For ZnTe (zinc blende), we search for the thickness of a film with (110) faces that brings the band gap to 2.476 eV within 0.050 eV. Each run is a PBEsol calculation in GPAW 26.7.0. Structural relaxation was done beforehand with r2SCAN. The choice is limited to 4.4, 8.7, 13.1 and 17.5 Å. Runs at other settings are not possible.

The search begins at 17.5 Å, with a result of 1.528 eV.

Since the first run, at the very edge of the range, fell short of the target, the search could only move one way. The run at 13.1 Å followed and returned 1.646 eV.

Still short of the target, though the direction is right. A run at 8.7 Å gives 1.861 eV.

We need to go further in the same direction, and 4.4 Å gives 2.471 eV.

Since this is within the tolerance, we stop here.

The table below lists all of the runs described above, in the order in which they were made.

```
thickness (Å)  band gap (eV)
17.5                   1.528
13.1                   1.646
8.7                    1.861
4.4                    2.471
```